Which of 11 films with (110) faces has an electron affinity of 4.1 eV, within 0.1 eV, is determined by calculating the electron affinity for one candidate at a time with r2SCAN in the unnamed code. The calculations were performed on structures relaxed in advance with PBEsol. Values of band gap from earlier calculations are available for all candidates. They are given below.

\begin{tabular}{lrrr}
\hline
candidate & crystal structure & film & band gap (eV) \\
\hline
ReMoTe2S2(110) & Imm2 & 10.1 Å & 0.18 \\
GaCuSe2(110) & I-42d & 9.8 Å & 1.36 \\
Ge3Sn(110) & C2/m & 8.0 Å, H-capped & 1.38 \\
Sc2Si2O7(110) & C2/m & 5.1 Å & 4.29 \\
Ca3CdO4(110) & P4/mmm & 9.5 Å & 2.39 \\
ScNiSb(110) & half-Heusler & 14.9 Å & 0.15 \\
Ga3Sb2As(110) & Cmc2\_1 & 8.3 Å & 1.33 \\
Ga2AsP(110) & I-42d & 5.9 Å & 0.49 \\
NbVO4(110) & I4\_1md & 4.7 Å & 0.60 \\
Mg3ZnO4(110) & P4/mmm & 8.5 Å & 3.03 \\
Zn2CuGeO4(110) & – & 8 Å, Ge at the surface & 1.04 \\
\hline
\end{tabular}

The choice is guided by earlier results for films with (110) faces, in which a larger band gap mostly came with a smaller electron affinity.

1. A value of 4.6 eV is calculated for the first candidate, Zn2CuGeO4(110).
2. With the result too high, Ge3Sn(110) is calculated next, as its band gap of 1.38 eV is larger. The value obtained is 3.5 eV.
3. From a straight line through the two most recent points, a band gap of about 1.19 eV is expected to meet the target. Among those left, Ga3Sb2As(110) (1.33 eV) is nearest, and its result is 3.7 eV.

In total, three runs were made. According to the results and the rule of the search, the band gap of the wanted crystal should lie between 1.04 eV and 1.33 eV. Since no untried candidate has a value in that range, the search is stopped. The nearest result was that of Ga3Sb2As(110), 3.7 eV.